We search 10 crystals of space group P3m1 that contain selenium for a minimum direct gap of 0.52 eV, within 0.05 eV, and calculate the minimum direct gap for one candidate at a time with PBE in GPAW 26.7.0 with local orbitals. We already know the mean atomic mass of all candidates, as the following table shows.

| candidate | mean atomic mass (u) |
|---|---|
| Zn5PbTe5Se | 104.26 |
| Pb2TeSe | 155.24 |
| Cd4Te3Se | 113.93 |
| ZnCd2SeS2 | 72.22 |
| MgCd2SeS2 | 65.37 |
| SnPb2SeS2 | 112.70 |
| MgZn5Cd2Se8 | 75.49 |
| Mg5PbTe5Se | 87.14 |
| MgZnSeS | 50.18 |
| MgCd2Te2Se | 97.22 |

Earlier results for crystals of space group P3m1 that contain selenium show that those with a higher mean atomic mass mostly have a smaller minimum direct gap. I use this to guide the choice.

We start with MgZn5Cd2Se8, whose minimum direct gap comes out at 0.87 eV. To bring the result down, we look for a crystal with a higher mean atomic mass. MgCd2Te2Se, at 97.22 u, gives 0.51 eV. This matches 0.52 eV within the tolerance, so the search ends here after two runs.